## Identifying a crystal with the required mean nearest-neighbour distance among crystals that contain titanium

Calculations with PBEsol in the unnamed plane-wave code are carried out on 15 crystals that contain titanium, one at a time, to find one with a mean nearest-neighbour distance of 2.8073 Å, within 0.0400 Å.

Each candidate is listed below together with its mean atomic mass, which is already known.

| candidate | structure | mean atomic mass (u) |
|---|---|---|
| ZrTiGe | R3m | 70.57 |
| TiTa2NbCo8 | R3m | 81.18 |
| TiTaNb2 | Heusler | 103.66 |
| Ti2CoNi2Si4 | P3m1 | 42.71 |
| Zr2TiSn3O9 | Amm2 | 48.70 |
| TiNbSi2Ge2 | F222 | 57.03 |
| Ba2TiSnO6 | Fm-3m | 53.72 |
| Ti4Co5Ni | P4/mmm | 54.48 |
| Ti3SiO8 | C2 | 24.97 |
| Ti2CdSi | P4/mmm | 59.06 |
| ZrTiO4 | P-4m2 | 33.85 |
| HfTiNb2O8 | Pmmm | 45.01 |
| Sr2ZrTiO6 | I4/m | 41.03 |
| BaTiAl2O6 | R32 | 33.52 |
| TiAl | I4_1/amd | 37.42 |

Previous calculations on crystals that contain titanium show a tendency for the mean nearest-neighbour distance to be larger when the mean atomic mass is higher. This tendency informs the choice of the next candidate.

Starting with HfTiNb2O8, the result obtained is 2.0071 Å.

This is too low, so a crystal with a higher mean atomic mass is chosen next: TiTa2NbCo8, with a mean atomic mass of 81.18 u. It gives 2.4469 Å.

Being below the target, this result points to a crystal with a higher mean atomic mass. TiTaNb2, whose mean atomic mass is 103.66 u, gives 2.8187 Å.

This is the crystal that was sought, and the search concludes here.